## Finding the biaxial strain in the (001) plane that gives YScAl2N4 (Pmm2) a desired volume per atom

The aim here is to find the biaxial strain in the (001) plane at which YScAl2N4 (Pmm2) has a volume per atom of 10.598 Å³ to within 0.020 Å³. We address this with PBE in VASP. Runs are available at -3, -2, -1 and 0 % and at no other settings.

The first run, at 0 %, gives 10.939 Å³. The value so far is too high. Since stretching a crystal usually gives it more volume, the next run moved to −1 %, which gave 10.770 Å³. The linear estimate based on the last two runs is about −2.0 %. Running at −2 %, the nearest setting on offer, gives 10.604 Å³. This is close enough to 10.598 Å³ to satisfy the tolerance, and the search stops at this point.